Finding the biaxial strain in the plane normal to [001] that gives ZnGeAs2 (chalcopyrite) a wanted volume per atom

The task: find the biaxial strain in the plane normal to [001] at which ZnGeAs2 (chalcopyrite) has a volume per atom of 22.36 Å³, to within 0.04 Å³. Each run is a PBEsol calculation in the unnamed code. The choice is limited to -3, -2.25, -1.5, -0.75 and 0 %, the only settings at which runs can be made.

We start at -1.5 % and get 22.01 Å³.
Because stretching a crystal usually gives it more volume, a value that is too low points to -0.75 %. That run gives 22.19 Å³.
From the last two runs, a linear estimate puts the target at about -0.04 %. At 0 %, the nearest available setting, the result is 22.36 Å³.
This meets the target within the tolerance, and the search ends.

The table below lists all runs described above, in the order in which they were made.

\begin{tabular}{lr}
\hline
strain (\%) & volume per atom (Å³) \\
\hline
-1.5 & 22.01 \\
-0.75 & 22.19 \\
0 & 22.36 \\
\hline
\end{tabular}